The search covers 12 crystals of space group R-3m that contain selenium and looks for a minimum direct gap of 2.39 eV within 0.09 eV. Each candidate is calculated in turn with LDA in Quantum ESPRESSO 7.5. Geometries were relaxed with PBEsol in a preceding step.

The mean atomic mass is available for all candidates beforehand:

```
candidate  mean atomic mass (u)
NaYSe2                    67.46
CdPbSe2                  119.39
Pb2TeSe                  155.24
Pb2SeS                   131.36
LiYSe2                    63.45
RbLaSe2                   95.58
MgPbSe2                   97.36
KLaSe2                    83.99
ScTlSe2                  101.82
NaLaSe2                   79.96
YTlSe2                   112.81
SrMgSe2                   67.47
```

Among crystals of space group R-3m that contain selenium, earlier results show that a higher mean atomic mass mostly goes with a smaller minimum direct gap. This guides the choice of candidates.

The first candidate is Pb2TeSe, with a minimum direct gap of 0.39 eV. This is too low, so the next candidate has a lower mean atomic mass: RbLaSe2, with 95.58 u. It gives 2.41 eV. This crystal is the match, found after two runs.